**Which of the crystals that contain selenium meets a target volume per atom**

Among 10 crystals that contain selenium, one with a volume per atom of 20.27 Å³ within 0.40 Å³ is the goal. We compute the volume per atom candidate by candidate with PBEsol in SIESTA. The table below lists the mean atomic mass of each candidate, which is already known.

```
candidate          mean atomic mass (u)
LiInTeSe (P3m1)                    82.1
ZnHgSe2 (P6_3mc)                  106.0
Hg4Te2SeS (Cm)                    146.1
NaSbTeSe (P2/m)                    87.8
Cd2Hg3Se2S3 (R3m)                 108.1
Bi4Se3 (R-3m)                     153.3
Ca2TeSe (R-3m)                     71.7
Pb8Te3Se3S2 (Pm)                  146.3
SiSe2O6 (P2_1/c)                   31.3
KAu3Se2 (P-3m1)                   131.3
```

The search draws on a trend among crystals that contain selenium: in earlier results, those with a higher mean atomic mass mostly show a larger volume per atom.

The first candidate is Bi4Se3, and its volume per atom is 30.47 Å³. The value lies above the target, and NaSbTeSe, with a lower mean atomic mass of 87.8 u, comes next. The calculation yields 28.70 Å³. To bring the result down, the next candidate is Ca2TeSe, whose mean atomic mass of 71.7 u is lower. It gives 28.14 Å³. Since the value is too high, the search moves to SiSe2O6, whose mean atomic mass is lower at 31.3 u. Its result is 12.66 Å³. After four runs, the search ends without a match. The results so far and the guiding rule place the wanted crystal at a mean atomic mass between 31.3 u and 71.7 u, yet none of the untried candidates falls in that range. The closest result belongs to SiSe2O6, at 12.66 Å³.